## Searching over the biaxial strain in the (001) plane for a wanted strain normal to the plane in Ge3SnSe4 (C2/m)

The question is at what biaxial strain in the (001) plane the strain normal to the plane of Ge3SnSe4 (C2/m) equals -0.300 %, give or take 0.060 %. Each run is an r2SCAN calculation in VASP. Only a fixed set of settings can be run here: -1, -0.5, +0.5 and +1 %.

The first run, at +1 %, gives -0.599 %.

So far the result is too low. We know that a crystal that is stretched in a plane usually gets thinner across it. That points to -0.5 %, which gives 0.249 %.

The linear estimate from the last two runs is about +0.47 %. The closest available setting is +0.5 %, and it gives -0.279 %.

That matches -0.300 % within the tolerance, so no more runs are needed.